We searched for the biaxial strain in the (001) plane that brought the volume per atom of Zr3HfO8 (Pm) to 11.90 Å³, to within 0.03 Å³, using PBEsol calculations in VASP. Only a fixed set of settings was available for the simulations: -2.4, -1.2, 0, +1.2 and +2.4 %.

The first run, at -2.4 %, gave 11.39 Å³.

The value so far was too low. Since stretching a crystal usually gives it more volume, the next run used -1.2 %, which gave 11.55 Å³.

Drawing a straight line through the two latest results suggested about +1.4 %. The nearest setting, +1.2 %, gave 11.85 Å³.

That step went the right way but not far enough, so the next run was at +2.4 %, further on. It gave 11.99 Å³.

No setting hit the mark. The neighbours +1.2 % and +2.4 % bracketed 11.90 Å³, yet both missed by more than the tolerance allowed. Of the two, +1.2 % came closest, with 11.85 Å³, and a straight line through both results crossed the target near +1.6 %.